The question for this part of the work was which of 10 sheets that contain lead reaches an ionisation energy of 4.12 eV, within 0.10 eV. We answered it with PBE calculations in VASP 6.6.1, one candidate after another.

As a starting point, the band gap of each candidate, obtained in earlier calculations, is given in the table below.

\begin{tabular}{lr}
\hline
candidate & band gap (eV) \\
\hline
CdSn2PbCl8 & 2.781 \\
BaSn2PbF8 & 4.374 \\
Pb2SO & 1.287 \\
PbBr2 & 2.748 \\
PbI2 & 2.516 \\
Ge6Pb2Se5S3 & 0.981 \\
SnPbI4 & 2.114 \\
PbIF & 2.321 \\
PbCl2 & 3.081 \\
SnPbF8 & 2.539 \\
\hline
\end{tabular}

Within sheets that contain lead, earlier results show the band gap and the ionisation energy rising together for the most part, with a larger band gap mostly meaning a higher ionisation energy, and this informed the order of the search.

We began with CdSn2PbCl8 and obtained an ionisation energy of 6.86 eV. With the value above the target, we moved to Pb2SO, whose band gap of 1.287 eV is smaller, and found 4.13 eV. That matches the target of 4.12 eV, and the search was complete.